### A target elastic constant C11 among crystals of space group P-6 that contain nitrogen

We look for a crystal among 8 crystals of space group P-6 that contain nitrogen whose elastic constant C11 is 212.2 GPa, to within 10.0 GPa. Candidates are calculated one by one with PET-OMAD-S in UPET. The table below lists the volume per atom of each candidate, taken from earlier calculations.

| candidate | volume per atom (Å³) |
|---|---|
| Hf3Sn3N8 | 16.65 |
| Ge3Sn3N8 | 14.09 |
| Si3Pb3N8 | 13.63 |
| Ta5NbN6 | 11.26 |
| V3Ga3N8 | 12.82 |
| Hf3Ge3N8 | 14.53 |
| Hf3Si3N8 | 13.39 |
| Ta2VN3 | 10.53 |

The choice is guided by what earlier results show for crystals of space group P-6 that contain nitrogen: where the volume per atom is larger, the elastic constant C11 is mostly lower.

Starting with Ge3Sn3N8, we obtain 130.7 GPa.

The value lies below the target. The next candidate, V3Ga3N8, has a smaller volume per atom of 12.82 Å³ and yields 208.5 GPa.

The search therefore ends with this crystal.